Among 16 crystals of three elements, I wanted one with a maximum zone-centre phonon frequency without LO shift of 543 cm⁻¹, to within 10 cm⁻¹. The maximum zone-centre phonon frequency without LO shift was calculated with PBEsol in the unnamed code for one candidate at a time.

The table below gives the mean nearest-neighbour distance of each candidate, taken from earlier calculations.

```
candidate         structure  mean nearest-neighbour distance (Å)
Zn3Hg2Se5              Imm2                               2.4820
ZnHgSe2                R-3m                               2.6927
MgZnSn         half-Heusler                               2.7538
Na3CrCl6              P-31c                               2.4669
Al2Ni5Cu             I4/mmm                               2.4842
KMgF3      cubic perovskite                               2.1610
LaCe2O3               P-3m1                               2.4694
SnPI                     Cm                               2.6960
V3MoSi2                Fmm2                               2.4576
Mg2SeS               Pmn2_1                               2.4773
Al5GaAs6               Pmm2                               2.4555
NiAgSn2               P-3m1                               2.6208
Ga5InP6                P3m1                               2.3715
GaIr3Ge2             P6/mmm                               2.5487
Si4SnC5                  Cm                               1.9046
BaCuSn3                I4mm                               2.8187
```

In earlier results for crystals of three elements, the maximum zone-centre phonon frequency without LO shift is mostly lower when the mean nearest-neighbour distance is larger. This trend guides the choice.

The first candidate is GaIr3Ge2, and its maximum zone-centre phonon frequency without LO shift comes out as 277 cm⁻¹. Since the result is below the target, I picked KMgF3, with a smaller mean nearest-neighbour distance of 2.1610 Å. Its result is 462 cm⁻¹. The linear estimate from the last two points gives a mean nearest-neighbour distance of about 1.9913 Å. Of the remaining crystals, Si4SnC5 comes closest at 1.9046 Å, with 857 cm⁻¹. After three runs, the search ends without a match. Going by the results so far and the rule I used to pick candidates, the crystal I am after should have a mean nearest-neighbour distance between 1.9046 Å and 2.1610 Å, but none of the untried candidates falls in that range. The closest I got was KMgF3, at 462 cm⁻¹.